The question is which pressure brings the mean nearest-neighbour distance of GaInCu2O4 (C2/m) to 1.896 Å, within 0.001 Å. Calculations with MACE-MPA-0 in MACE answer it. The available settings are 0, 2.5, 5 and 7.5 GPa. No others can be run.

The first run, at 0 GPa, gives 1.921 Å.

So far the result is too high. Since pressure usually brings the atoms closer together, the next setting is 5 GPa. It gave 1.904 Å.

A straight line through the last two results points to roughly 7.4 GPa. The next run uses 7.5 GPa, the nearest setting. It yields 1.896 Å.

This is within the tolerance. The search ends.